We determine, with PBEsol calculations in the unnamed code, the thickness of a film with (11-20) faces that brings the mean nearest-neighbour distance of NbSiC2 (R3m) to 1.906 Å within 0.001 Å. The available settings are limited to 4.8, 6.4, 8 and 9.6 Å.

We start at 4.8 Å, which gives 1.885 Å. Settings on only one side remain after the first run, at an extreme setting, returned a value that is too low. Running 6.4 Å next gives 1.887 Å. The change was in the right direction, though too small, so 8 Å is tried next, with 1.901 Å. Moving further in the same direction, to 9.6 Å, gives 1.906 Å. With this result inside the tolerance, the search is complete after four runs.